Share of W replaced by Mo needed to reach a target ionisation energy in W2SeS3 (single layer)

For W2SeS3 (single layer), the question is which share of W replaced by Mo gives an ionisation energy of 5.928 eV, within 0.010 eV. Calculations with LDA, run in GPAW 26.7.0, are used to answer it. Keep in mind that runs exist only for 0, 25, 50, 75 and 100 %, so the answer must be one of these settings.

Run one is made at 0 %. It gives 5.768 eV. Run one used an extreme setting and fell short of the target. With only one direction left to try, 25 % came next and gave 5.826 eV. A linear estimate from the last two results puts the target near 69 %. We run the closest available setting, 75 %, and obtain 5.933 eV. The value of 5.933 eV at 75 % meets the target of 5.928 eV, so the search is complete after three runs.